**Searching crystals that contain aluminium for a target formation energy**

We now ask which of 10 crystals that contain aluminium has a formation energy of -0.39 eV/atom, within 0.05 eV/atom, calculating the formation energy for one candidate at a time with LDA in CP2K.

From earlier calculations we already know the mean nearest-neighbour distance of each candidate, as listed in the following table.

| candidate | mean nearest-neighbour distance (Å) |
|---|---|
| AlBN2 (P-4m2) | 1.678 |
| AlB5P2N4 (Cm) | 1.515 |
| Al2GaBN4 (Pmm2) | 1.789 |
| AlGa2Tl3Se3S3 (Cm) | 2.486 |
| AlSb2AsTe5 (P3m1) | 2.934 |
| Al3Ag (P4/mmm) | 2.796 |
| AlInSbP (Pm) | 2.498 |
| AlGa3In2P6 (C2) | 2.374 |
| Al2Ga3AsP4 (R3m) | 2.352 |
| Al4SiSnO10 (Amm2) | 1.813 |

For crystals that contain aluminium, earlier results suggest that the mean nearest-neighbour distance and the formation energy tend to rise together: a larger mean nearest-neighbour distance mostly comes with a higher formation energy. This helps us choose among the candidates.

Beginning with Al2Ga3AsP4, we find a formation energy of -0.48 eV/atom. To raise the result, a candidate with a larger mean nearest-neighbour distance is selected: AlGa3In2P6 (2.374 Å), giving -0.38 eV/atom. With this result inside the tolerance, we have found the crystal we were looking for.